At which strain along [0001] under uniaxial stress does the minimum direct gap of GaAlAs2 (R3m) come to 1.58 eV, within 0.01 eV? To answer this, G0W0@PBE calculations are run in VASP at several settings. The calculations start from structures that were relaxed earlier with PBEsol. The set of settings for which runs can be carried out is fixed to 0, +1.2, +2.4 and +3.6 %.

The search starts at 0 %, where the result is 1.68 eV. The first run used the setting at one end of the available range, and its result was too high. Only settings on one side of it remain, so the next run uses +1.2 %, which gives 1.65 eV. A linear estimate from the last two results places the target near +4.0 %. The next run is therefore at +3.6 %, the closest setting available, and it gives 1.48 eV. From the last two runs, a linear estimate puts the target at about +2.2 %. The run is made at +2.4 %, the nearest available setting, and gives 1.58 eV. With this result inside the tolerance, the workflow stops, having used four runs in total.